Among 8 films with (110) faces, we calculate the electron affinity of one candidate at a time with PBEsol in VASP, looking for one within 0.100 eV of 1.085 eV. The atomic positions and cell shapes come from an earlier relaxation with LDA. The band gap of every candidate is known from previous calculations. Here they are:

```json
[
  {"candidate": "AlAgTe2(110)", "crystal structure": "I-42d", "film": "6.6 Å", "band gap (eV)": 0.60},
  {"candidate": "RbKCl2(110)", "crystal structure": "P4/mmm", "film": "12.5 Å", "band gap (eV)": 4.98},
  {"candidate": "ZrO2(110)", "crystal structure": "I4_1/amd", "film": "7.0 Å", "band gap (eV)": 3.33},
  {"candidate": "Zn2Ge2As3P(110)", "crystal structure": "–", "film": "8 Å, P at the surface", "band gap (eV)": 0.40},
  {"candidate": "GaAs(110)", "crystal structure": "Pa-3", "film": "12.2 Å", "band gap (eV)": 0.21},
  {"candidate": "TiO2(110)", "crystal structure": "rutile", "film": "12.9 Å", "band gap (eV)": 2.08},
  {"candidate": "ZnGeAs2(110)", "crystal structure": "–", "film": "8 Å, As at the surface", "band gap (eV)": 0.32},
  {"candidate": "SrF2(110)", "crystal structure": "fluorite", "film": "6.0 Å", "band gap (eV)": 5.37}
]
```

Earlier results for films with (110) faces offer a useful guide: those with a larger band gap mostly have a smaller electron affinity.

First up is TiO2(110), and its electron affinity is 5.301 eV. The value lies above the target. A crystal with a larger band gap should help, so SrF2(110) (5.37 eV) is next, giving 0.864 eV. The linear estimate from the last two results is a band gap of about 5.21 eV. That makes RbKCl2(110), with 4.98 eV, the nearest remaining match, and it gives 1.066 eV. This is the crystal we were looking for.